Target: a band gap of 3.765 eV for GaN (zinc blende), within 0.100 eV. The share of Ga replaced by Al is varied in GLLB-SC runs with GPAW 26.7.0. The geometries used here were relaxed with PBEsol beforehand. We can run at 0, 25, 50, 75 and 100 % only.

The search starts at 100 %, which gives 5.991 eV.
Because the first run already sits at the end of the available range and its result is too high, the search continues on the one remaining side with 50 %, which yields 4.541 eV.
A straight line through the last two runs reaches the target at about 23 %. The nearest available setting, 25 %, gives 3.821 eV.
This meets the target of 3.765 eV within tolerance, and no further runs are needed.